For Si (diamond), the task is to find the biaxial strain in the (001) plane at which the bulk modulus comes to 89 GPa, give or take 1 GPa. The runs were done with PBEsol in Quantum ESPRESSO. Keep in mind that we can only run the calculations at -1, 0, +1 and +2 %, so the answer has to be one of those settings.

At 0 %, the starting point, the result is 94 GPa.

Too high so far. To see which way the value moves, a second run was made at +1 %, with the result 89 GPa.

That is within the tolerance, so the search stops here.